Matching a wanted band gap within crystals that contain arsenic

Which of 12 crystals that contain arsenic has a band gap of 1.85 eV, within 0.04 eV? I worked through them one at a time with GLLB-SC calculations in GPAW. The structures were relaxed beforehand with PBEsol, not with the method used for these values.

Here are the candidates with their known mean atomic mass:

```
candidate          mean atomic mass (u)
Ga2AsP (Cmm2)                     61.34
MgCd2AsP (P3m1)                   71.00
Al2In2As3P (Amm2)                 67.42
Ga4As3P (Amm2)                    66.83
Ca6AsPN2 (P4/mmm)                 37.44
HgAs2O6 (P-31m)                   49.60
Ga3AlAs4 (P-43m)                  66.98
AlGa2AsP2 (P3m1)                  50.55
CdAs2O6 (P-31m)                   39.81
CaCdAsI (Pmm2)                    88.58
Ga4As3P (Pc)                      66.83
Al2Ga2As3P (Amm2)                 56.14
```

Earlier results for crystals that contain arsenic suggest that the band gap is mostly smaller when the mean atomic mass is higher. That guided my choice.

I started with MgCd2AsP, which gives 0.92 eV.

The value is too low, so Al2Ga2As3P is tried next for its lower mean atomic mass of 56.14 u. It gives 1.88 eV.

That matches 1.85 eV, so this is the crystal I was after, found in two runs.